We want to know at which biaxial strain in the (010) plane the mean nearest-neighbour distance of ZrTi3Si3Ge (Pm) comes to 2.5258 Å, give or take 0.0010 Å. The calculations were done with PET-OMAD-S in UPET. Keep in mind that we can run it at -1.5, -0.75, 0, +0.75 and +1.5 %, and at no other setting.

The first setting tried was 0 %, and it gave 2.5205 Å. The value so far is too low. Since stretching a crystal usually moves its atoms apart, the next setting belongs on the side that corrects this, so I tried +0.75 %, which gives 2.5265 Å. That meets the target within the tolerance, so there was no need to go further. In all, the search used two runs. An interpolation between the runs suggests that exactly 2.5258 Å would be reached near +0.662 %.